The target is a minimum direct gap of 2.797 eV for LiAlS2 (P3m1), with a tolerance of 0.030 eV. The setting varied is thickness of a film with (11-20) faces. Each run is a PBE calculation in CP2K. All calculations start from structures that had been relaxed with PBEsol. Calculations can be run at 5.6, 7.5, 9.4 and 11.3 Å and at no other settings.

The search starts at 9.4 Å. The result there is 2.544 eV. This is too low. One run does not show which way to go, so a second run is made at 11.3 Å. It gives 2.448 eV. The last step went the wrong way. The next run is at 7.5 Å, on the other side. It gives 2.781 eV. This is within the tolerance of the target. The search ends.